The electron affinity of single layers: locating a target value

We have 8 single layers. We look for one with an electron affinity of 5.04 eV, within 0.07 eV. Each candidate is calculated separately with RPBE, using GPAW 26.7.0. The atomic positions and cells had already been relaxed with PBE+D3(BJ).

The table lists the band gap for each candidate. These values come from earlier calculations.

| candidate | band gap (eV) |
|---|---|
| HfSeS | 0.79 |
| WTeS | 1.42 |
| InS | 1.94 |
| WSe2 | 1.65 |
| ZrS2 | 1.02 |
| SnSe2 | 0.84 |
| MoS2 | 1.77 |
| Bi2Se3 | 1.00 |

To choose, we look at earlier results for single layers. There, a smaller electron affinity mostly goes with a larger band gap.

For WTeS, the first candidate, we get 3.15 eV. The result lies below the target. So we turn to SnSe2, which has a smaller band gap of 0.84 eV. Its value is 5.05 eV. This matches the target of 5.04 eV, so this crystal is the answer.